Target: elastic constant C12 of Sc2InN3 (I4/mmm) equal to 89.06 GPa ± 0.50 GPa, varying the strain along [001] under uniaxial stress. Method: PBEsol, run in Quantum ESPRESSO 7.5. The set of permitted settings is restricted to -2.4, -1.2, 0, +1.2 and +2.4 %.

Run 1: at -2.4 %, result 78.81 GPa. An extreme setting was used first and gave a value below the target. The search is thus confined to the settings on the opposite side, of which -1.2 % is taken next. It yields 81.64 GPa.

A straight line through the last two runs reaches the target at about +1.9 %. The nearest available setting is +2.4 %, which gives 89.32 GPa. With this result the target of 89.06 GPa is reached within the tolerance, and the search stops.